We want to find, among 8 crystals of space group Amm2, one whose estimated Vickers hardness is 4.26 GPa to within 0.20 GPa. Each candidate is calculated in turn with SevenNet-l3i5 in SevenNet 0.13.0. We start from the volume per atom of each candidate, which earlier calculations provide, as shown in the following table.

| candidate | volume per atom (Å³) |
|---|---|
| Al4SbP3 | 22.861 |
| In4As3P | 28.866 |
| B4SbP3 | 13.161 |
| Ga4SbP3 | 22.762 |
| Al4AsP3 | 21.387 |
| In4SbP3 | 28.933 |
| Al3InAs3P | 24.301 |
| B4AsP3 | 12.322 |

For crystals of space group Amm2, earlier results suggest that the volume per atom and the estimated Vickers hardness mostly move in opposite directions, so those with a larger volume per atom tend to have a lower estimated Vickers hardness. This guides the choice.

For Al4AsP3, the first candidate, the calculation yields 5.81 GPa. Because the result is too high, we choose Al3InAs3P next, whose volume per atom of 24.301 Å³ is larger. Its value is 4.81 GPa. The target lies below this value. The next crystal should have a larger volume per atom, and In4As3P, at 28.866 Å³, is chosen. Its result is 3.59 GPa. The search is closed without a match. In the course of three runs, the computed results and the search rule together indicated that the crystal we want should have a volume per atom between 24.301 Å³ and 28.866 Å³, yet none of the candidates still left to try has a volume per atom in that span. The closest we came was with Al3InAs3P, at 4.81 GPa.